# Identifying a crystal with a specified Young's modulus among crystals that contain boron

The Young's modulus of 12 crystals that contain boron is calculated one candidate after another with PET-OMat-S in UPET 0.3.1, until one is within 10.00 GPa of 466.14 GPa. Earlier calculations provide the formation energy for all candidates, as listed below.

| candidate | formation energy (eV/atom) |
|---|---|
| Co3NiB2 (Fmm2) | −0.25 |
| Fe2CoPtB4 (Pm) | −0.22 |
| CoNi2PdB4 (Pm) | −0.17 |
| VWB4 (P-6m2) | −0.47 |
| Nb3VB4 (Pm) | −0.74 |
| InBSbN (P3m1) | 0.15 |
| Al3GaB2N6 (P31m) | −1.03 |
| MnNiB2P2 (Pm) | −0.04 |
| Zr2MnMoB8 (Pmmm) | −0.61 |
| Al2B2AsP3 (Amm2) | −0.20 |
| Al2Ga3In4BSb10 (C2) | −0.02 |
| FeCo3Ni4B4 (Amm2) | −0.26 |

For crystals that contain boron, earlier results indicate that the Young's modulus is mostly lower when the formation energy is higher. This rule guided the next choice. For the first candidate, Co3NiB2, the result is 293.73 GPa. The value is below the target, and Zr2MnMoB8, with a lower formation energy of −0.61 eV/atom, is tried next. It gives 454.09 GPa. A straight line through the last two results puts the target at a formation energy of about −0.64 eV/atom. Of the candidates left, Nb3VB4 comes nearest, with −0.74 eV/atom, and it gives 462.27 GPa. Since the result agrees with 466.14 GPa, this crystal is the one that was looked for.